## Determining the shear strain between [110] and [001] needed for a given Fermi velocity of Ta (bcc)

Our question concerns Ta (bcc): for which shear strain between [110] and [001] is its Fermi velocity equal to 5.79 ×10⁵ m/s, within a tolerance of 0.01 ×10⁵ m/s? We answer it by calculation, using ABINIT with PBE. The calculations can be carried out only at the following settings: 0, +1.12, +2.25 and +3.38 %.

The first run, at 0 %, gives 5.87 ×10⁵ m/s. Since the first run sat at the edge of the available settings and its value was too high, the remaining settings all lie on one side. Of these, +2.25 % is tried next and gives 5.83 ×10⁵ m/s. The last step went in the right direction but not far enough, so we go further, to +3.38 %. This gives 5.79 ×10⁵ m/s. This lies within the tolerance, and we stop the search at this point.